This memo describes a search among 12 crystals of space group Pm for one with an effective hole mass of 0.63 mₑ, within 0.08 mₑ. Candidates are calculated one by one with PBEsol in CP2K 2026.2. All crystal structures had been relaxed with r2SCAN before the present calculations were made.

For each candidate, the band gap is already known from previous calculations and is listed below.

| candidate | band gap (eV) |
|---|---|
| ZnAl2SnN4 | 0.95 |
| ZnPb3SeS3 | 0.81 |
| NaCuH2S2 | 1.43 |
| WMoSn2O10 | 1.19 |
| AlGa2In3P6 | 1.02 |
| NaAgH2S2 | 1.51 |
| La2Lu2N3F3 | 1.08 |
| TaNbV2O10 | 1.67 |
| WPbO5 | 0.89 |
| ZnCd3SeS3 | 0.97 |
| ZrHfGe2O8 | 3.72 |
| ZrHfTi2O8 | 3.09 |

Previous results for crystals of space group Pm suggest that a larger band gap is mostly accompanied by a larger effective hole mass. The next candidate is chosen on this basis. The search begins with WMoSn2O10. Its effective hole mass is calculated as 4.44 mₑ. Since the result exceeds the target, the next candidate should have a smaller band gap. This is WPbO5 (0.89 eV), which gives 1.92 mₑ. To lower the result, the next crystal has a smaller band gap: ZnPb3SeS3, at 0.81 eV. Its calculation gives 0.56 mₑ. The crystal sought has thus been found after three runs.